Which strain along [0001] under uniaxial stress brings the density of Ta3ZnMo3Ge (R3) to 12.298 g/cm³, within 0.005 g/cm³, was established by successive PBE calculations with GPAW 26.7.0. Only the settings 0, +0.8, +1.6 and +2.4 % can be examined, as the runs are restricted to these values.

The search begins at 0 %, where the value is 12.400 g/cm³.

Because stretching a crystal usually lowers its density, a result that is too high points to the side of the range where +1.6 % lies, and the run at that setting gave 12.335 g/cm³.

A linear estimate based on the two most recent runs places the target near +2.51 %, so the next calculation is made at +2.4 %, the closest available setting. It yields 12.300 g/cm³.

This is close enough to the target of 12.298 g/cm³, and the search ended after three runs.